## Finding the biaxial strain in the (001) plane at which CsF (rock salt) reaches a target volume per atom

At which biaxial strain in the (001) plane does the volume per atom of CsF (rock salt) reach 28.33 Å³, within 0.05 Å³? Calculations with r2SCAN in GPAW answer this. Calculations can be done at 0, +0.75, +1.5 and +2.25 % and at no other setting.

The search begins at 0 %, with a result of 27.39 Å³.

It is known that stretching a crystal usually gives it more volume. With the current value too low, the search continues at +1.5 %, which yields 28.01 Å³.

A straight line through the two latest results crosses the target near +2.27 %. The closest available setting is +2.25 %, and it yields 28.33 Å³.

This agrees with 28.33 Å³ to within the tolerance, and the search is complete.